For ZnBeTeSe (P3m1), I searched for the biaxial strain in the (0001) plane that brings the volume per atom to 21.225 Å³ ± 0.100 Å³. All runs used PBEsol in GPAW. I can only run calculations at the following settings: -3, -1.5, 0, +1.5 and +3 %.

At 0 %, the first result was 22.301 Å³. At this point the result is too high. I know that stretching a crystal usually gives it more volume, so the next setting to try is -1.5 %. It gave 21.795 Å³. From a straight line through the last two runs I expected the target near -3.2 %. The run at -3 %, the nearest setting, gave 21.293 Å³. The result lies within the tolerance of the target, so no further runs are needed.